## Search over pressure for a target volume per atom in LuTi2BiO6 (P4/mmm)

At which pressure does the volume per atom of LuTi2BiO6 (P4/mmm) come to 11.719 Å³, within 0.020 Å³? Calculations with PET-OMat-S in UPET give the answer. Calculations are available only at the following settings: 0, 2, 4 and 6 GPa.

We start at 0 GPa, which gives 12.100 Å³.

At this point the result is too high. It is known that pressure lowers the volume per atom. The search therefore continues with 2 GPa, and the value becomes 11.965 Å³.

A straight line through the last two runs reaches the target at about 5.6 GPa. The nearest setting available is 6 GPa, which gives 11.722 Å³.

This is within the tolerance, so the search stops here.